The volume per atom of GaSe (NiAs type) should come to 21.549 Å³, within 0.060 Å³. Calculations in GPAW with PBE show at which biaxial strain in the (11-20) plane this happens. Runs are possible only at 0, +1, +2 and +3 %.

A run at +3 % opens the search with 22.321 Å³. Because stretching a crystal usually gives it more volume, a value that is too high calls for a step toward +2 %. That run yields 22.002 Å³. A straight line through the last two runs reaches the target near +0.6 %. The nearest available setting is +1 %, which gives 21.701 Å³. The direction is right, but the step is too short. At 0 %, the value becomes 21.421 Å³. 0 % and +1 % sit next to each other in the list of settings. Their results enclose 21.549 Å³, but each misses it by more than the tolerance. The search stops here with 0 % as the closest, at 21.421 Å³. A straight line between the two points crosses the target near +0.5 %.